Searching crystals that contain chlorine for a chosen minimum direct gap

The aim is to find, among 13 crystals that contain chlorine, a crystal with a minimum direct gap of 5.1 eV, allowing 0.1 eV. Calculations with WC in FLEUR MaX-R8.1 are done for one candidate after another. The crystal structures entering these calculations had been relaxed with PBE in a prior step.

The following table gives the mean atomic mass, already available for all candidates.

```
candidate           mean atomic mass (u)
Na3Li2Cl5 (C2/m)                   26.01
KCl (rock salt)                    37.27
K2BrCl (P4/mmm)                    48.39
Rb2HfCl6 (Fm-3m)                   62.46
CdCu6Cl8 (Fm-3m)                   51.82
Cs2AgSbCl6 (Fm-3m)                 70.81
Rb2BrCl (P4/mmm)                   71.57
Tl3Br2Cl (P-6m2)                  134.73
K2HfCl6 (Fm-3m)                    52.15
K2NaCl3 (I4/mmm)                   34.59
Li4I3Cl (Pm-3m)                    55.49
Li2CuBr2Cl (P3m1)                  45.45
Ag4I3Cl (Pm-3m)                   105.95
```

Earlier results give a useful pointer here: among crystals that contain chlorine, those with a higher mean atomic mass tend, in most cases, to have a smaller minimum direct gap.

Starting with Ag4I3Cl, we obtain a minimum direct gap of 2.0 eV. Since the value is too low, we move to a crystal with a lower mean atomic mass, namely Li2CuBr2Cl at 45.45 u. Its result is 1.7 eV. The value for Li2CuBr2Cl went away from the target rather than toward it. Clearly the mean atomic mass is not the whole story, and the search continues. Being below the target, this result leads us to K2NaCl3, which has a lower mean atomic mass of 34.59 u. The calculation returns 4.8 eV. This is too low, so a crystal with a lower mean atomic mass is chosen next: Na3Li2Cl5, with a mean atomic mass of 26.01 u. It gives 5.1 eV. That crystal meets the target within the tolerance, so the search concludes here, having taken four runs.